Band gap of SiGe5N8 (I-4) as a function of biaxial strain in the (001) plane

The aim is to find the biaxial strain in the (001) plane at which SiGe5N8 (I-4) has a band gap of 2.49 eV within 0.03 eV, using PBEsol calculations in Quantum ESPRESSO. Runs are available only at -2.4, -1.2, 0, +1.2 and +2.4 %.

The first run, at 0 %, gives 2.26 eV. Too low, but one run gives no direction. A second run at -1.2 % yields 2.39 eV. A straight line through the last two runs reaches the target at about -2.1 %. The nearest available setting, -2.4 %, gives 2.49 eV. The search is complete after three runs, since this value is within the tolerance.